This page tracks a search among 10 crystals that contain antimony. The goal is an elastic constant C11 of 84 GPa, give or take 7 GPa. Candidates are calculated one by one with MACE-MPA-0 in MACE 0.3.16. The table below shows the volume per atom for each candidate. These values come from earlier calculations.

<table>
<tr><th>candidate</th><th>volume per atom (Å³)</th></tr>
<tr><td>InB6Sb5P2 (R3m)</td><td>18.69</td></tr>
<tr><td>AlSbO3 (cubic perovskite)</td><td>10.92</td></tr>
<tr><td>Hf4CoIr3Sb4 (P-43m)</td><td>20.51</td></tr>
<tr><td>Na3LiNb2Sb2O12 (R3)</td><td>11.89</td></tr>
<tr><td>Ca4SbAs (I4mm)</td><td>29.92</td></tr>
<tr><td>CeTi2Ga2Sb (P4mm)</td><td>21.38</td></tr>
<tr><td>GaFeSb2O6 (R3)</td><td>13.51</td></tr>
<tr><td>LaAgBiSb (P4/nmm)</td><td>27.92</td></tr>
<tr><td>GaIn5SbAs5 (P3m1)</td><td>29.73</td></tr>
<tr><td>Nb3Sb2 (R-3m)</td><td>20.89</td></tr>
</table>

We pick candidates using earlier results for crystals that contain antimony. In that group, a larger volume per atom mostly means a lower elastic constant C11.

We start with LaAgBiSb. The result is 105 GPa.

Too high. We move to a larger volume per atom and try GaIn5SbAs5 (29.73 Å³). The result is 85 GPa.

The result is close enough to the target. So this crystal is the one we wanted.